This section follows a search for the biaxial strain in the (001) plane that gives Na2HgO2 (I4/mmm) a mean nearest-neighbour distance of 2.144 Å, within 0.001 Å, the mean nearest-neighbour distance being calculated with PET-OMat-S in UPET. The calculations, however, can be carried out only at the settings 0, +0.8, +1.6 and +2.4 %, and the answer must therefore be sought among these values.

We begin at 0 %, where the calculation gives 2.151 Å.

The search began at an end of the available settings, where the result proved too high. With every remaining option on the opposite side, the natural next step was +1.6 %, and it produced 2.144 Å. This meets the target 2.144 Å within the tolerance, which concludes the search after two runs.